The question is simple: for which pressure does the density of FeCo3Ge (Cmcm) come to 8.974 g/cm³, within a margin of 0.010 g/cm³? Calculations with SevenNet-l3i5 in SevenNet supply the answer. Any answer has to come from a short list, since runs are available at 0, 2, 4 and 6 GPa and nowhere in between.

A first calculation at 0 GPa comes out at 8.810 g/cm³.

Because pressure raises the density, a value that is too low points towards 4 GPa. Running that setting yields 8.970 g/cm³.

This falls within the tolerance of the target, and the search ends after two runs.